The target is a transverse strain of -0.8 % for ZnCd3S4 (Cm), within 0.1 %. The setting to vary is the strain along [100] under uniaxial stress. Each run uses r2SCAN in GPAW 26.7.0. Only the following settings can be computed: -2.4, -1.2, +1.2 and +2.4 %.

The first run is at -2.4 %. It gives 0.9 %. The value so far is too high. We know that a crystal that is stretched in one direction usually shrinks across it. The next setting is therefore -1.2 %. It gives 0.4 %. A linear estimate puts the target at about +1.7 %. The closest setting we can use is +1.2 %. This yields -0.4 %. A straight line through the last two runs reaches the target at about +2.4 %. The nearest available setting is +2.4 %. It gives -0.9 %. The result is close enough to -0.8 %. No further run is needed.